Adjusting the share of Nb replaced by Ta to set the volume per atom of Nb4CN (P2_1/m)

The task here is to find the share of Nb replaced by Ta at which the volume per atom of Nb4CN (P2_1/m) comes to 14.097 Å³, within 0.020 Å³. We answer it by calculation with PET-OMat-S in UPET 0.3.1. Calculations are available only at the following settings: 0, 12.5, 62.5, 87.5 and 100 %.

We begin at 87.5 % and obtain 13.783 Å³. That lies below the target, but from one point we cannot yet tell the direction. A second run at 62.5 % gives 13.881 Å³. By a linear estimate from the two latest runs the target lies at about 7 %, so the next run is made at 12.5 %, the nearest setting available. It gives 14.096 Å³. This is close enough to the target, and no further run is needed.